### Finding the share of Gd replaced by La that gives GdPtBi (half-Heusler) a target density

Target: a density of 12.05 g/cm³ for GdPtBi (half-Heusler), within 0.07 g/cm³. The share of Gd replaced by La is varied in SevenNet-0+D3(BJ) runs with SevenNet 0.13.0. Settings are limited to 0, 25, 50, 75 and 100 %.

Starting at 75 % gives 11.39 g/cm³. Too low. One run gives no direction, so the second is at 25 %, giving 12.06 g/cm³. This is within tolerance of the target, so the search ends. An interpolation between runs gives about 25.7 % for exactly 12.05 g/cm³.